### Target minimum direct gap: a search across crystals that contain molybdenum

To find which of 8 crystals that contain molybdenum has a minimum direct gap of 1.54 eV within 0.02 eV, I calculated the candidates one by one with LDA in ABINIT. The structures used here are those obtained from an earlier relaxation with rev-vdW-DF2.

Each candidate's mean atomic mass is known in advance, as shown in the table below.

| candidate | structure | mean atomic mass (u) |
|---|---|---|
| WMoS4 | P-6m2 | 68.0 |
| WMo3S8 | P-6m2 | 60.7 |
| WMoTe2SeS | P3m1 | 107.7 |
| WMoSe4 | P-6m2 | 99.3 |
| MoTeSe | P-3m1 | 100.8 |
| WMo3O8 | P-6m2 | 50.0 |
| WMoTe4 | P-6m2 | 131.7 |
| WMoS4 | P-3m1 | 68.0 |

Among crystals that contain molybdenum, a higher mean atomic mass has mostly gone with a smaller minimum direct gap in earlier results, and I chose candidates accordingly.

Starting with WMoS4 (P-3m1), I obtain 1.49 eV. The value is below the target. Moving to a lower mean atomic mass, I calculated WMo3S8, whose mean atomic mass is 60.7 u, and found 1.53 eV. That is within the tolerance of the target, and I stopped the search at this crystal.